Finding a target density within crystals that contain oxygen

We search 10 crystals that contain oxygen for one with a density of 11.80 g/cm³ to within 0.10 g/cm³. Candidates are calculated one after another using PBEsol in SIESTA.

The mean atomic mass of each candidate is already known and is listed below.

| candidate | structure | mean atomic mass (u) |
|---|---|---|
| Na3NbO8 | I-42m | 24 |
| Ca4Sb2O | I4/mmm | 60 |
| MgTi2NiO6 | R3 | 27 |
| GaAgSO | P3m1 | 56 |
| ZrSO | P2_13 | 46 |
| CoPtO2 | R-3m | 72 |
| Sr2ZrNbO6 | P4/mmm | 46 |
| BaSrHfTiO6 | Pmmm | 55 |
| Zn2CdO3 | R3 | 49 |
| TiSiO4 | F-43m | 23 |

For crystals that contain oxygen, earlier results indicate that the density is mostly higher when the mean atomic mass is higher. The search makes use of this.

A first calculation for Na3NbO8 yields 3.26 g/cm³. The result lies below the target. Moving to a higher mean atomic mass, we calculate CoPtO2 (mean atomic mass 72 u) and find 11.77 g/cm³. With this result, the crystal sought has been found, after two runs in total.